We search 10 crystals that contain tellurium for an effective electron mass of 0.46 mₑ, within 0.01 mₑ, calculating one candidate at a time with r2SCAN in the unnamed code.

The table lists the band gap of every candidate, taken from earlier calculations.

```
candidate,structure,band gap (eV)
AlCd2AgTe4,P1,0.6
Sr3TeO6,R-3,4.1
RbBiTe2,P6_3/mmc,1.3
Cd2PbTe2Se,Cm,1.2
Al2Ga2GeSb2Te,C2,1.0
AlGa2Cd3Sb3Te3,Cm,0.6
Zn5Te3S2,R3m,0.8
MgHgTe2,I-42d,1.2
MgZnCdTe3,Imm2,1.8
Al2Ag2TeSe3,C2,1.7
```

The choice follows a trend seen in earlier results for crystals that contain tellurium. Those with a larger band gap mostly have a larger effective electron mass.

The first candidate is MgZnCdTe3. It gives 0.14 mₑ. The value is too low. Next comes Sr3TeO6, whose band gap of 4.1 eV is larger, and it gives 0.46 mₑ. So this is the crystal we want. The search takes two runs in total.